Which biaxial strain in the (0001) plane brings the density of states near the Fermi level of TiNb3Al2C2 (P3m1) to 0.44 states/eV per atom, within 0.01 states/eV per atom? Calculations with LDA, carried out in SIESTA, settle this. Before these calculations, the structures were relaxed with PBEsol. Only the settings -1.2, 0, +1.2 and +2.4 % can be computed.

Starting at 0 %, we obtain 0.38 states/eV per atom. The result lies below the target. A single run cannot reveal the trend, so the next run is at +1.2 %. The value there is 0.41 states/eV per atom. A straight line through the last two runs reaches the target at about +2.4 %. The nearest available setting is +2.4 %, and it gives 0.44 states/eV per atom. This meets the target of 0.44 states/eV per atom within the tolerance. The search stops after three runs.